The aim of this search is to find which of 10 crystals that contain aluminium has an effective hole mass of 0.684 mₑ, within 0.010 mₑ. The effective hole mass is calculated for one candidate at a time with LDA in SIESTA 5.4.2.

The candidates and their band gaps, as known from earlier calculations, are summarised below.

| candidate | band gap (eV) |
|---|---|
| AlInS3 (R32) | 1.45 |
| Al2CuAgS4 (I-4) | 1.95 |
| Al4In4Se5S3 (Pm) | 0.96 |
| YAlN2 (R-3m) | 0.49 |
| LiAlSe2 (Pna2_1) | 3.25 |
| Al4As3P (R3m) | 1.31 |
| Sc3Al2InN6 (P3m1) | 1.91 |
| AlGa6InAs8 (Pm) | 0.39 |
| YAl2GaN4 (C2/m) | 1.71 |
| Al4SbAsP2 (Cm) | 0.74 |

The choice among the candidates draws on earlier results for crystals that contain aluminium, in which those with a larger band gap mostly also have a larger effective hole mass.

The search started from Sc3Al2InN6, for which the calculated effective hole mass is 0.627 mₑ.

As the value is too low, the search moved to a larger band gap, taking Al2CuAgS4 (1.95 eV). The outcome was 0.689 mₑ.

This identifies the crystal sought, and no further candidates need to be examined.